For MgSnSeS (single layer), we searched for the biaxial strain in its plane at which the effective hole mass equals 1.388 mₑ to within 0.010 mₑ, using PBEsol as implemented in VASP 6.6.1. The setting can take only the values 0, +0.75, +1.5 and +2.25 %, and no other values were available for the calculations.

At 0 %, the first calculation yields 1.484 mₑ. Because the first run was made at an extreme setting and its value came out too high, the search can move in one direction only. With +0.75 %, the result is 1.382 mₑ. This is within the tolerance of the target, and the search ends here. Interpolation between the runs suggests that the value equals 1.388 mₑ at about +0.706 %.